Among 14 crystals of space group Cm, we are looking for a Debye temperature of 324 K, within 10 K, calculating one candidate after another with PET-OMat-S in UPET. Earlier calculations already give the volume per atom of each candidate, listed below.

```json
[
  {"candidate": "CuRh", "volume per atom (Å³)": 13.16},
  {"candidate": "IrRuW2O10", "volume per atom (Å³)": 13.51},
  {"candidate": "Al5Sb2As2P", "volume per atom (Å³)": 25.40},
  {"candidate": "Mg6Se5S", "volume per atom (Å³)": 26.29},
  {"candidate": "Si4GeSnPbC5", "volume per atom (Å³)": 14.06},
  {"candidate": "Ge13C3", "volume per atom (Å³)": 19.09},
  {"candidate": "BaSrCd4Si4", "volume per atom (Å³)": 23.98},
  {"candidate": "CdNiTe2", "volume per atom (Å³)": 28.84},
  {"candidate": "Co3NiRuSi10", "volume per atom (Å³)": 13.38},
  {"candidate": "AlGa5As2N4", "volume per atom (Å³)": 14.74},
  {"candidate": "CoCu4Ag", "volume per atom (Å³)": 12.69},
  {"candidate": "MnCo2NiB2", "volume per atom (Å³)": 8.87},
  {"candidate": "TaNb5CN2", "volume per atom (Å³)": 13.91},
  {"candidate": "Mg5SeS4", "volume per atom (Å³)": 23.82}
]
```

Among crystals of space group Cm, a larger volume per atom has mostly gone with a lower Debye temperature in earlier results, so that is our guide here.

The first candidate is CdNiTe2, and it gives 121 K. The result is below the target, so the next pick has a smaller volume per atom. That is Ge13C3, with 19.09 Å³, and it gives 371 K. That is too high, so we moved to a crystal with a larger volume per atom: Mg5SeS4, at 23.82 Å³. It gives 328 K. So this is the crystal we were looking for, and the search ends after three runs.